Using PBE+D3(BJ) in GPAW, the biaxial strain in the (0001) plane is varied until the volume per atom of SnSe2 (CdI2 type) lies within 0.020 Å³ of 25.224 Å³. Runs are possible at -1.5, -1, -0.5 and 0 % only, so the answer has to be one of these settings.

The first run, at 0 %, gives 25.472 Å³. The value so far is too high. Since stretching a crystal usually gives it more volume, the next setting is -0.5 %, which gives 25.356 Å³.

From a linear estimate through the last two runs, the target lies near -1.07 %, so the next run is at -1 %, the closest setting available. It gives 25.234 Å³. That result lies close enough to 25.224 Å³, so no further run is needed.

Below, the runs are collected in the order in which they were performed.

```json
[
  {"strain (%)": 0, "volume per atom (Å³)": 25.472},
  {"strain (%)": -0.5, "volume per atom (Å³)": 25.356},
  {"strain (%)": -1, "volume per atom (Å³)": 25.234}
]
```